This search looks for the share of Mg replaced by Cd that gives MgTe (R3m) a lattice parameter c of 11.57 Å, with a tolerance of 0.01 Å. All runs use MACE-MPA-0 in MACE. The available settings are limited to 0, 16.7, 66.7, 83.3 and 100 %.

The search starts at 66.7 %, which gives 11.76 Å.

Too high, but the direction is not yet known, so the next run is at 16.7 %. It gives 11.62 Å.

Still short of the target after a step in the right direction, the search moves on to 0 %: 11.57 Å.

The value is close enough to the target, so no further run is needed. The search took three runs.

The complete sequence of runs is given in the following table.

```json
[
  {"share replaced (%)": 66.7, "c (Å)": 11.76},
  {"share replaced (%)": 16.7, "c (Å)": 11.62},
  {"share replaced (%)": 0, "c (Å)": 11.57}
]
```